### Searching among crystals of four elements for a wanted minimum direct gap

Our question: among 10 crystals of four elements, which one has a minimum direct gap of 0.975 eV, to within 0.070 eV? Each candidate is calculated separately with PBEsol in VASP. Earlier calculations give the mean nearest-neighbour distance for every candidate, as shown in the following table.

```
candidate            mean nearest-neighbour distance (Å)
YAl3B2N6 (Cm)                                     1.6914
ZrHfN2O (I4mm)                                    2.0179
Zn5TeSeS3 (R3m)                                   2.3680
Al2Ga2B3As7 (I-4m2)                               2.2489
Mg2Hg2OF6 (Pmmn)                                  2.0415
Mg2ZnCdO4 (R-3m)                                  2.1493
SbAs3Te5Se (Cm)                                   2.8004
Cs2S3N2O3 (Pm)                                    1.7856
Al7As2P3N2 (Cm)                                   2.1725
LiInSn2O6 (Pmm2)                                  2.0051
```

A useful pattern from earlier results: among crystals of four elements, a larger mean nearest-neighbour distance mostly comes with a smaller minimum direct gap. We will use this as a guide.

1. Starting with Zn5TeSeS3, we get a minimum direct gap of 0.205 eV.
2. We are below the target, so we go to LiInSn2O6, whose mean nearest-neighbour distance of 2.0051 Å is smaller. This gives 0.943 eV.

This crystal matches the target closely enough, and the search is complete.